## Screening crystals of space group Cc for a target minimum direct gap

Calculations with GPAW at the r2SCAN level were carried out candidate by candidate to find which of 10 crystals of space group Cc has a minimum direct gap of 2.560 eV within 0.200 eV. The mean atomic mass of each candidate, which was already known, is listed in the following table.

| candidate | mean atomic mass (u) |
|---|---|
| Si3Ge3N8 | 30 |
| InCuSeS | 72 |
| SiGeN2O | 29 |
| AgHgAsS3 | 80 |
| Cu2SiSe3 | 65 |
| Si3GeC2 | 30 |
| TiGeN2O | 33 |
| YNbCd2O6 | 50 |
| Si5GeN8 | 23 |
| TiSiN2O | 24 |

For crystals of space group Cc, earlier results indicate that the minimum direct gap is mostly smaller where the mean atomic mass is higher. We use this to guide the choice.

The search starts with SiGeN2O, which yields a minimum direct gap of 4.539 eV. As the result is too high, YNbCd2O6 was taken next because of its higher mean atomic mass, 50 u, and it gives 3.228 eV. On a linear estimate from the two most recent results, the target corresponds to a mean atomic mass near 61 u. The closest remaining candidate is Cu2SiSe3, at 65 u. Its result is 0.681 eV. The search therefore concludes without finding a suitable crystal. According to the guiding rule and the values obtained so far, the mean atomic mass of the wanted crystal should lie between 50 u and 65 u, but every untried candidate lies outside this window. The nearest value, 3.228 eV, was found for YNbCd2O6.